**Searching films that contain sulfur for a given ionisation energy**

Which of these 8 films that contain sulfur has an ionisation energy of 6.12 eV, within 0.03 eV? We find out by calculating ionisation energy for one candidate after another with LDA in CP2K. The geometries come from an earlier relaxation with HSE06. Earlier calculations give us the band gap for each candidate, listed here:

| candidate | crystal structure | film | band gap (eV) |
|---|---|---|---|
| YS2(010) | C2/m | 6.4 Å | 1.4 |
| Ag2SnSeS2(100) | Cmc2_1 | 18.3 Å | 0.5 |
| Zn2Cd3Te3S2(11-20) | R3m | 6.4 Å | 1.6 |
| Zn3HgS4(11-20) | P3m1 | 7.7 Å | 1.8 |
| Cd3Hg2SeS4(100) | I-4m2 | 8.3 Å | 0.9 |
| Bi2SO2(100) | Pnnm | 5.7 Å | 1.2 |
| AlAgHg2S4(100) | I-42m | 8.6 Å | 1.3 |
| Mg2CdSeS2(010) | Cmc2_1 | 3.6 Å | 2.8 |

So to pick the next candidate, we lean on what earlier results show for films that contain sulfur: those with a larger band gap mostly have a higher ionisation energy.

First up is YS2(010): 4.79 eV.

Since the result is below the target, we pick Mg2CdSeS2(010) with its larger band gap of 2.8 eV. That gives 6.27 eV.

The value being too high, the search turns to Zn3HgS4(11-20), which has a smaller band gap (1.8 eV). Its calculated value is 6.11 eV.

This one meets the target of 6.12 eV within the tolerance, which makes it the crystal we were after.